We look for a crystal with a band gap of 5.09 eV, give or take 0.10 eV, among 9 crystals that contain cadmium. The band gap is computed for one candidate after another, with HSE06@PBE in GPAW. The crystal structures used here had been relaxed beforehand with r2SCAN. We already have the mean atomic mass for all candidates, as listed below.

```
candidate	structure	mean atomic mass (u)
Cd3SeS2	R3	80.1
Mg2Zn3CdO6	Cm	37.8
RbKCd2F6	Fm-3m	46.3
CdPbTe2	I4/mcm	143.7
Cd5PbSe3S3	P3m1	91.9
Mg6CdHgF16	C2/m	31.8
MgCdS2	P3m1	50.2
In2CdO4	spinel	58.0
Cs2CdPbBr3Cl3	Pmmm	93.1
```

Among crystals that contain cadmium, a higher mean atomic mass has mostly gone with a smaller band gap in earlier results. We use that to guide the choice.

To start, we calculate CdPbTe2 and get 0.61 eV.

Too low a value calls for a lower mean atomic mass. The candidate RbKCd2F6, with 46.3 u, is calculated next and gives 5.03 eV.

We have our answer: RbKCd2F6, with 5.03 eV. That took two runs.